## Sb (R-3m): setting the volume per atom by pressure

Sought here is the pressure that gives Sb (R-3m) a volume per atom of 26.866 Å³ within 0.100 Å³. The values come from PBEsol in VASP. Runs are possible only at 0, 1.5, 3 and 6 GPa.

With 0 GPa as the starting point, the value is 29.801 Å³. Next is 1.5 GPa, chosen because pressure lowers the volume per atom and the value so far is too high. It gives 28.862 Å³. Following a straight line through the last two runs leads to about 4.7 GPa. At 6 GPa, nearest to that, the result is 26.829 Å³. The target of 26.866 Å³ is met within the tolerance, and the search is complete after three runs.

All runs described above are listed below in the order in which they were made.

```
pressure (GPa)  volume per atom (Å³)
0                             29.801
1.5                           28.862
6                             26.829
```